For NiPdSi (P-62m), the aim is a density of states near the Fermi level of 0.282 states/eV per atom within 0.010 states/eV per atom. The share of Pd replaced by Ir is varied, and each setting is calculated with LDA in GPAW. Structural relaxation had been done separately, with r2SCAN, prior to the calculations reported here. The calculations are restricted to the following settings: 0, 33.3, 66.7 and 100 %.

The initial setting is 100 %, and it gives 0.536 states/eV per atom. The starting setting was at one end of the range, and the value it produced is too high. This leaves only settings on one side to try. We therefore continue with 33.3 %, which yields 0.395 states/eV per atom. That moved in the right direction, though not far enough. Continuing to 0 % gives 0.280 states/eV per atom. This lies within the tolerance, which completes the search.